This section reports on a search for the biaxial strain in the (0001) plane at which HfS2 (CdI2 type) attains an effective hole mass of 0.705 mₑ, with a tolerance of 0.007 mₑ. All runs use PBE+D3(BJ) in VASP 6.6.1. It should be noted that results can be obtained only at -3, -1.5, 0, +1.5 and +3 %.

The initial run was made at 0 % and produced 0.657 mₑ. This value is too low, and a single run does not show in which direction to proceed. A second run was therefore made at -1.5 %, giving 0.650 mₑ.

The last step went in the wrong direction, so the next run was made on the other side, at +1.5 %. It gave 0.691 mₑ. On a straight-line estimate through the last two results, the target lies at about +2.5 %. The next run was therefore made at +3 %, the nearest possible setting, and gave 0.708 mₑ. The result is within the tolerance, so no further runs are required.